## The band gap of SiO2 (rutile) versus the strain along [100] under uniaxial stress, and where it meets the target

To find the strain along [100] under uniaxial stress at which the band gap of SiO2 (rutile) comes to 7.96 eV (within 0.02 eV), I ran G0W0@PBE calculations in ABINIT 10.8.3. Structures came from an earlier relaxation with PBEsol. As for the grid, it covers -3, -1.5, 0, +1.5 and +3 % and nothing in between, since no other settings could be run.

I began at +1.5 % and got 7.83 eV. The result falls short, but one point can't tell which way to move. At 0 %, the second run gives 7.90 eV. A straight line through the last two runs reaches the target at about -1.3 %. The nearest available setting is -1.5 %, which gives 8.00 eV. Since -1.5 % and 0 % are adjacent settings and their results straddle 7.96 eV without either landing within tolerance, there is nothing more to try. The nearest is -1.5 %, giving 8.00 eV. Drawing a straight line between the two gives about -0.9 %.